Aim: find the pressure at which Hf3Si3N8 (C2) has a minimum direct gap of 2.16 eV, within 0.01 eV. Method: r2SCAN, run in VASP. The available settings are 0, 5, 10 and 20 GPa, and no others.

The first run, at 0 GPa, gives 2.25 eV. The first run used the setting at one end of the range, and its value was too high. Only settings on one side remain, so 5 GPa is next. It gives 2.21 eV. On a linear estimate the target lies at about 11.2 GPa. The nearest setting that can be used is 10 GPa. It gives 2.17 eV. That is within the tolerance, so the search ends here.